Reaching a target band gap in Cs2NaLaCl6 (Fm-3m) by adjusting the share of Cl replaced by Br

For Cs2NaLaCl6 (Fm-3m), the aim is a band gap of 5.617 eV, within 0.050 eV. The share of Cl replaced by Br is varied, and each setting is calculated with HSE06@PBE in GPAW 26.7.0. The geometries used here come from an earlier relaxation with PBEsol. No settings other than 0, 33.3, 66.7, 83.3 and 100 % can be run.

Starting at 0 %, the calculation returns 6.700 eV.

The opening run, at an outermost setting, returned a value above the target. All remaining candidates lie on one side of it. The search continues with 33.3 %, which gives 6.192 eV.

A linear estimate based on the two most recent runs gives about 71 %. The nearest setting available is 66.7 %, and the result there is 5.789 eV.

The last two runs define a straight line that meets the target at roughly 81 %. The setting 83.3 % lies closest to this. It gives 5.720 eV.

The direction was correct, but the step was too short. The search continues at 100 %, which yields 5.595 eV.

With this value the target is reached within the tolerance. The search is complete.